Screening films that contain copper by electron affinity

The search covers 12 films that contain copper. The goal is an electron affinity of 5.17 eV, within 0.10 eV. Each candidate is calculated in turn with PBEsol in SIESTA. Earlier calculations give the band gap for each candidate. They are listed below.

```
candidate       crystal structure                    film  band gap (eV)
LiZn2CuP2(110)                  –  8 Å, Cu at the surface            0.8
Ba2CuO3(010)                 Immm                   8.2 Å            0.6
TaCuS3(001)                  Pnma                  11.7 Å            0.4
Sr2CuO3(010)                 Immm                   8.0 Å            0.5
GaCuSe2(110)                I-42d                   5.9 Å            0.7
InCuTeS(11-20)                R3m                   8.4 Å            0.2
SrCuSb(11-20)            P6_3/mmc                   8.9 Å            0.9
InCuSeS(11-20)               P3m1                   8.0 Å            0.5
Cu2GeSe3(010)                  Cc                  11.7 Å            0.2
NaCuSe(100)                P4/nmm                   6.0 Å            0.5
GaCuTe2(11-20)               R-3m                   4.0 Å            1.1
CsCuO(100)                   Cmcm                   5.9 Å            1.2
```

Earlier results for films that contain copper show that a larger band gap mostly goes with a smaller electron affinity. This guides the choice among the candidates.

The search starts with InCuSeS(11-20), whose electron affinity is 4.63 eV. Since this falls short of the target, the search moves to a smaller band gap. TaCuS3(001) has 0.4 eV and gives 5.22 eV. This crystal is the one sought. No further candidates need checking.